Screening crystals that contain indium for a target effective electron mass

The aim is to find, among 12 crystals that contain indium, a crystal whose effective electron mass is within 0.02 mₑ of 0.12 mₑ. Each candidate is calculated in turn with PBE in SIESTA 5.4.2. The structures had been relaxed with PBEsol before these calculations. Previously calculated band gaps of the candidates are given in the table below.

```
candidate,structure,band gap (eV)
ScNb2InO8,P2,3.22
Al2GaInSbAs3,P1,0.75
AlIn4As3P2,C2,0.64
Al5In3N8,Cm,1.81
ScAlInN3,P3m1,1.68
AlInAs2,F-43m,0.81
Zn2In2CdO6,R3m,0.33
AlGa2InS6,R3,1.06
GaInCu2O4,P-3m1,0.49
ScInSi2O7,C2,3.65
Zn3In2O6,R3m,0.77
AlGaIn2O6,P-6m2,1.87
```

Since earlier results for crystals that contain indium show that a larger band gap mostly goes with a larger effective electron mass, the choice follows this trend.

1. ScAlInN3 comes first and gives 0.53 mₑ.
2. A smaller band gap should lower the result, so AlInAs2 (0.81 eV) is calculated next, giving 0.06 mₑ.
3. From the last two results, a straight line suggests a band gap of about 0.92 eV. AlGa2InS6, with 1.06 eV, is nearest among the rest and gives 0.11 mₑ.

The search therefore ends here, with this crystal as the one sought.